### Finding the pressure that gives HfTiPb2O6 (P4/mmm) the wanted mean nearest-neighbour distance

Let's find which pressure brings the mean nearest-neighbour distance of HfTiPb2O6 (P4/mmm) to 2.133 Å, within 0.001 Å. The calculations use PBEsol in GPAW. We can only run the calculation at a fixed set of settings, namely 0, 2, 4 and 8 GPa.

So first we try 0 GPa. That gives 2.140 Å. The current value is too high. It is known that pressure usually brings the atoms closer together. Following that, the next setting is 2 GPa, with a result of 2.133 Å. That is within the tolerance, so the search ends here, after two runs.